The aim is to find the strain along [010] under uniaxial stress at which the density of MgCd2SnO4 (Amm2) reaches 6.07 g/cm³, within 0.01 g/cm³. This is determined by a series of r2SCAN+D3(BJ) calculations in VASP. Calculations are available only at the following settings: -2, -1, 0, +1 and +2 %.

A first calculation is made at 0 % and returns 6.05 g/cm³.

The result up to this point is too low. Given that stretching a crystal usually lowers its density, the setting -1 % is examined next. It gives 6.07 g/cm³.

This is within the tolerance around the target, and no further runs are needed. The search required two runs in total.